Finding the biaxial strain in the (100) plane that gives SrPdO2 (P4/mmm) the wanted density

Here's a search for the biaxial strain in the (100) plane at which SrPdO2 (P4/mmm) has a density of 6.777 g/cm³ (tolerance 0.010 g/cm³). All runs are PBEsol, done in Quantum ESPRESSO. Keep in mind that runs are only possible at -1, 0, +1 and +2 %, so the answer has to be one of those settings.

The first setting tried is +2 %, which gives 6.587 g/cm³. The value so far is too low. Since stretching a crystal usually lowers its density, the next setting to try is 0 %, which gave 6.772 g/cm³. That's within the tolerance, so the search is done.